Which of the crystals that contain oxygen has the target minimum direct gap?

We look for a crystal with a minimum direct gap of 3.5 eV, give or take 0.2 eV, among 12 crystals that contain oxygen. The minimum direct gap is computed for one candidate after another, with G0W0@PBE in VASP. For the structures, we relied on a prior relaxation with PBEsol. Below is the mean atomic mass for all candidates, known before the search starts.

\begin{tabular}{lr}
\hline
candidate & mean atomic mass (u) \\
\hline
Zr3TiO8 (I-42m) & 37.46 \\
CaPbO2 (P-6m2) & 69.82 \\
HfSiO4 (F-43m) & 45.10 \\
SiGe3O8 (Cmmm) & 31.16 \\
LaAlO3 (P-6m2) & 42.78 \\
Ba2ZrTiO6 (Amm2) & 50.97 \\
SiO2 (Cc) & 20.03 \\
SrTiO3 (P4mm) & 36.70 \\
ScBiO3 (cubic perovskite) & 60.39 \\
MgHf2ZnO6 (R3) & 54.27 \\
AlBiO3 (P4mm) & 56.79 \\
YScO3 (P3m1) & 36.37 \\
\hline
\end{tabular}

In earlier results for crystals that contain oxygen, the ones whose mean atomic mass is higher mostly have a minimum direct gap that is smaller, so the mean atomic mass is a useful guide here.

To start, we calculate SiGe3O8 and get 4.5 eV. Being too high, this points towards a higher mean atomic mass. The candidate Zr3TiO8, with a mean atomic mass of 37.46 u, gives 5.2 eV. With Zr3TiO8, the result went the wrong way despite the rule of thumb. The mean atomic mass is not the whole story, but we continue. Being too high, this points towards a higher mean atomic mass. The candidate Ba2ZrTiO6, with a mean atomic mass of 50.97 u, gives 4.8 eV. The result is too high, so the next mean atomic mass should be higher. ScBiO3 has 60.39 u. It gives 1.4 eV. From a straight line through the last two results, the target lies at a mean atomic mass of about 54.57 u. The best match left is MgHf2ZnO6, with 54.27 u, and it gives 6.3 eV. A straight line through the last two results puts the target at a mean atomic mass of about 57.77 u. Of the candidates left, AlBiO3 comes nearest (56.79 u), and it gives 3.4 eV. With that, the crystal we were after is found, after six runs.